Searching crystals of space group P4/mmm for a chosen volume per atom

We look for a crystal among 10 crystals of space group P4/mmm whose volume per atom is 15.56 Å³, within 0.80 Å³. The volume per atom is calculated with MACE-MPA-0, using MACE, for one candidate after the other.

We already have the mean atomic mass for all candidates, as listed below.

```
candidate   mean atomic mass (u)
MgCdO2                        42
Sr2CaPbO                      88
HfNiSi2                       73
Na2SeO                        35
SnPb3Te3S                    144
MoTe2O9                       41
CsNa3                         50
BaSrZrHfO6                    59
Sr3Ti2PbO9                    47
Sc2AlGaN4                     30
```

Among crystals of space group P4/mmm, earlier results suggest that the volume per atom is mostly larger when the mean atomic mass is higher. The search makes use of this trend.

For Sr2CaPbO, the first candidate, the calculated volume per atom is 26.53 Å³. Too high. The next choice is BaSrZrHfO6, with a lower mean atomic mass of 59 u, and it yields 14.81 Å³. This crystal is the one we were looking for, so the search ends after two runs.